Which of the crystals that contain tantalum reaches the wanted maximum zone-centre phonon frequency without LO shift

The goal is to find, among 11 crystals that contain tantalum, one with a maximum zone-centre phonon frequency without LO shift of 294.83 cm⁻¹ ± 20.00 cm⁻¹. Each candidate is calculated with CHGNet 0.3.0 in the chgnet package. Known values of mean nearest-neighbour distance from earlier calculations are collected here for all candidates.

```
candidate   structure  mean nearest-neighbour distance (Å)
TaSi2            Fddd                                2.549
TaN           WC type                                2.238
Li2TaSbO6         R-3                                2.003
NaLaTaAlO6      F-43m                                2.082
TaAu           P4/mmm                                2.917
YTaO4            P2/c                                1.993
TaIr2RuO8        Cmm2                                1.997
TaSO             Cmmm                                2.186
TaB         rock salt                                2.299
TaNO           P2_1/c                                2.033
TaWO5            Amm2                                1.933
```

Among crystals that contain tantalum, a larger mean nearest-neighbour distance has mostly gone with a lower maximum zone-centre phonon frequency without LO shift in earlier results. The search uses this to pick candidates.

For YTaO4, the first candidate, the calculated maximum zone-centre phonon frequency without LO shift is 797.43 cm⁻¹. Since the value is too high, we choose TaSi2, whose mean nearest-neighbour distance is larger at 2.549 Å. The result is 295.45 cm⁻¹. The search therefore ends here, with this crystal as the one sought.